Candidates from a set of 14 crystals that contain tin are calculated one at a time with PBEsol in GPAW, until one shows a formation energy of -2.590 eV/atom within 0.100 eV/atom. The following table gives the mean atomic mass of each candidate, available before the search.

```json
[
  {"candidate": "NiAg2Sn (Pmm2)", "mean atomic mass (u)": 98.3},
  {"candidate": "HfSnPb2O6 (P4/mmm)", "mean atomic mass (u)": 80.8},
  {"candidate": "KYSn2O6 (I-42m)", "mean atomic mass (u)": 46.1},
  {"candidate": "Tl2SnSe3 (P-1)", "mean atomic mass (u)": 127.4},
  {"candidate": "NaLaTiSnO6 (P4mm)", "mean atomic mass (u)": 42.4},
  {"candidate": "Sn2TeSe (Pmc2_1)", "mean atomic mass (u)": 111.0},
  {"candidate": "Ti4PdPt3Sn4 (P-43m)", "mean atomic mass (u)": 113.2},
  {"candidate": "SiGeSn2O8 (Pm)", "mean atomic mass (u)": 38.8},
  {"candidate": "SnO2 (Imma)", "mean atomic mass (u)": 50.2},
  {"candidate": "MgAg2SnTe4 (Aem2)", "mean atomic mass (u)": 108.6},
  {"candidate": "SiGeSn2O8 (I-4)", "mean atomic mass (u)": 38.8},
  {"candidate": "Ag3Au3Sn2 (Pmn2_1)", "mean atomic mass (u)": 144.0},
  {"candidate": "SiGe4Sn (Imm2)", "mean atomic mass (u)": 72.9},
  {"candidate": "Ca2ZrSnO6 (Fm-3m)", "mean atomic mass (u)": 38.6}
]
```

In earlier results for crystals that contain tin, the formation energy is mostly higher where the mean atomic mass is higher. This guides which candidate we examine next.

A first calculation for SnO2 gives -1.462 eV/atom. This is too high, so we turn to a crystal with a lower mean atomic mass: Ca2ZrSnO6, with 38.6 u, gives -2.721 eV/atom. Since the result is too low, the next candidate has a higher mean atomic mass. For NaLaTiSnO6 (42.4 u), we obtain -2.638 eV/atom. This crystal therefore matches the target of -2.590 eV/atom, and the search stops after three runs.